# Search among crystals that contain magnesium for a specified volume per atom

Calculations with SevenNet-l3i5 in SevenNet 0.13.0 were performed for one candidate at a time, in order to identify among 12 crystals that contain magnesium one whose volume per atom is 14.100 Å³, within 0.700 Å³.

The candidates are listed below together with their known mean atomic mass.

<table>
<tr><th>candidate</th><th>mean atomic mass (u)</th></tr>
<tr><td>RbLuMg4Sb4 (P2/m)</td><td>84.47</td></tr>
<tr><td>SrMgF4 (Cmc2_1)</td><td>31.32</td></tr>
<tr><td>Mg5Zn3 (Amm2)</td><td>39.71</td></tr>
<tr><td>MgS (P6_3mc)</td><td>28.18</td></tr>
<tr><td>SrMg2F6 (P-3m1)</td><td>27.80</td></tr>
<tr><td>Mg14SiAs (Amm2)</td><td>27.70</td></tr>
<tr><td>Na2Mg2SiSe (Pmm2)</td><td>33.61</td></tr>
<tr><td>MgSc6HfO12 (C2)</td><td>33.23</td></tr>
<tr><td>NaMgF3 (Cmcm)</td><td>20.86</td></tr>
<tr><td>Mg4AsBr5 (P-62m)</td><td>57.17</td></tr>
<tr><td>Mg3Ag2P2Se (P4/mmm)</td><td>53.70</td></tr>
<tr><td>Mg2ZnAl2Si3N8 (Pm)</td><td>22.77</td></tr>
</table>

Among crystals that contain magnesium, a higher mean atomic mass has been found in earlier results to go mostly with a larger volume per atom, and the choice of candidates was guided accordingly. A value of 27.054 Å³ was obtained for the first candidate, Na2Mg2SiSe. This result is too high, so a candidate with a lower mean atomic mass was taken next: NaMgF3, with a mean atomic mass of 20.86 u. It gave 11.444 Å³. Drawing a straight line through the last two results gives a mean atomic mass of about 23.03 u. Calculation of Mg2ZnAl2Si3N8, the nearest remaining candidate at 22.77 u, yielded 10.791 Å³. The result for Mg2ZnAl2Si3N8 moved away from the target, contrary to the rule of thumb, so the mean atomic mass does not alone determine the outcome. The search was continued. As the value fell short of the target, MgSc6HfO12, whose mean atomic mass is higher at 33.23 u, was calculated next and gave 14.247 Å³. This crystal was therefore identified as the one sought, after four runs.